A search of tellurium vacancies in crystals that contain tellurium by defect formation energy

The goal is to find which of 9 tellurium vacancies in crystals that contain tellurium has a defect formation energy of 1.504 eV, within 0.020 eV. The defect formation energy is calculated with LDA in VASP 6.6.1, one candidate at a time.

The table below lists the maximum shift of a host atom of each candidate. These values come from earlier calculations.

| candidate | crystal structure | defect | max. shift of a host atom (Å) |
|---|---|---|---|
| ScSnSbTe4 | – | Te vacancy (next to 3 Sb), sheet, cell of 27 atoms | 0.2 |
| Cd3TeS2 | P3m1 | Te vacancy, −3% biaxial strain in the (0001) plane, cell of 23 atoms | 0.6 |
| BiSb3Te6 | – | Te vacancy (site 6 of 6), sheet, cell of 19 atoms | 0.2 |
| Sb4Te3S3 | C2/m | Te vacancy (3-fold site), cell of 29 atoms | 0.4 |
| PdTeSe | P3m1 | Te vacancy, cell of 26 atoms | 0.1 |
| MgTe | zinc blende | Te vacancy, cell of 31 atoms | 0.4 |
| GeBiSbTe4 | – | Te vacancy (next to 3 Bi and 3 Ge), sheet, cell of 27 atoms | 0.2 |
| PdPTe | Cm | Te vacancy, cell of 23 atoms | 0.2 |
| GaAuTe2 | P3m1 | Te vacancy (next to 1 Au and 3 Ga), cell of 35 atoms | 0.8 |

Earlier results for tellurium vacancies in crystals that contain tellurium show a trend. Those with a larger maximum shift of a host atom mostly have a lower defect formation energy. We use this to guide the choice.

I started with the Te vacancy in Sb4Te3S3. The calculation gives 1.331 eV. The last result is below the target. So I looked for a smaller maximum shift of a host atom. The Te vacancy in ScSnSbTe4 has a maximum shift of a host atom of 0.2 Å and gives 1.519 eV. The result lies within the tolerance. This crystal is the answer, found after two runs.